Which of 12 crystals that contain niobium has a formation energy of −0.4752 eV/atom, within 0.1000 eV/atom? You calculate the formation energy for one candidate at a time with PBEsol in VASP. Previous calculations supply the mean nearest-neighbour distance of all candidates, listed below.

```
candidate   structure  mean nearest-neighbour distance (Å)
NbAs2          I4/mmm                                2.751
TiNbSe4        Pmn2_1                                2.520
TiNbCu3          I4mm                                2.553
RbKNb2O6         Amm2                                2.099
TaNbAg2O6          C2                                1.982
LaLuTaNbO8         P2                                1.983
ScNbGe4          F222                                2.670
NbCuO3           Cmcm                                2.016
TaNb5O15           P1                                1.921
TaNbAl2O8          Cm                                1.864
TiNb2MoN4        P2/m                                2.169
BaLiTiNbO6      F-43m                                2.130
```

For crystals that contain niobium, previous calculations show that mean nearest-neighbour distance and formation energy mostly rise together. A larger mean nearest-neighbour distance thus points to a higher formation energy, and we choose accordingly. First you compute TiNbSe4 and get −0.8564 eV/atom. The result lies below the target. You move to a larger mean nearest-neighbour distance and pick ScNbGe4 (2.670 Å), which yields −0.4897 eV/atom. ScNbGe4 yields −0.4897 eV/atom and meets the target. This takes two runs in total.